**Exercise: tuning the mean nearest-neighbour distance of WP2 (C2/m) through the biaxial strain in the (010) plane**

Our target is a mean nearest-neighbour distance of 2.392 Å for WP2 (C2/m), with a tolerance of 0.001 Å. The quantity to vary is the biaxial strain in the (010) plane. Calculations are done with SevenNet-0 in SevenNet. Only the settings -0.5, 0, +0.5 and +1 % are available for the calculations.

At 0 %, the calculation gives 2.397 Å. The value so far is too high. We know that stretching a crystal usually moves its atoms apart. This tells us which side to search. The next setting is −0.5 %, and it gives 2.392 Å. The result agrees with the target 2.392 Å within the tolerance. We stop after two runs.